Finding the share of Al replaced by In that gives AlP (zinc blende) a target transverse speed of sound

The goal is the share of Al replaced by In that brings the transverse speed of sound of AlP (zinc blende) to 2.8 km/s, within 0.1 km/s. We calculate with GFN1-xTB in tblite. For this question, the data set offers runs at 0, 25, 50 and 100 % and nowhere else.

At 0 %, the first calculation yields 4.0 km/s. A value that is too high at the outermost setting leaves only one direction open. The search therefore tries 25 % next and obtains 3.2 km/s. The value moves toward the target without reaching it. We continue to 100 % and obtain 2.3 km/s. Drawing a straight line through the last two results, we expect the target at about 58 %. The run at 50 %, the nearest option, yields 2.8 km/s. That meets the target: at 50 %, the result is 2.8 km/s.